### Searching crystals that contain titanium for a crystal of given bulk modulus

The task is to find which of 10 crystals that contain titanium reaches a bulk modulus of 150.10 GPa ±5.00 GPa. Candidates are run one by one with PET-MAD-S 1.6 in UPET 0.3.1.

Each candidate's mean nearest-neighbour distance, from earlier calculations:

```
candidate   structure  mean nearest-neighbour distance (Å)
TiTaMo2          P2/m                                2.726
Ti4CN3           Pmmm                                2.119
Ti2WSnS8         C2/m                                2.430
TiNb3          P4/mmm                                2.851
Ti2AlCu        I4/mmm                                2.759
TiTa2Nb3N6         Cm                                2.155
Ti3MoN2          Imm2                                2.028
Ti2Ta2VC5        R-3m                                2.168
TiO2           rutile                                1.947
TiWSiGe          Pmm2                                2.619
```

For crystals that contain titanium, previous calculations show mean nearest-neighbour distance and bulk modulus mostly moving in opposite directions: a larger mean nearest-neighbour distance, a lower bulk modulus. The choice follows from that.

I started with Ti2AlCu. Its bulk modulus comes out as 119.05 GPa.

As the value fell short of the target, TiWSiGe, whose mean nearest-neighbour distance is smaller at 2.619 Å, was calculated next and gave 147.91 GPa.

This hits the target: TiWSiGe at 147.91 GPa, after two runs in total.